### The share of I replaced by Br that gives BiI (C2/m) a chosen lattice parameter b

At which share of I replaced by Br does the lattice parameter b of BiI (C2/m) reach 4.3744 Å? A deviation of 0.0060 Å is allowed. The runs use PBE+D3(BJ) in the unnamed code. The settings at which a calculation may be performed are restricted to 0, 25, 50, 75 and 100 %.

At 100 %, the first run yields 4.2489 Å. The first run used a setting at one end of the range. Its result was too low. Only settings on one side remain. The next run uses 50 %. It gives 4.3094 Å. The last step went the right way but not far enough. So the next run is further on, at 25 %. It gives 4.3373 Å. Progress, but not enough. The next run goes further, to 0 %. The result is 4.3728 Å. This is within the tolerance. The search ends here.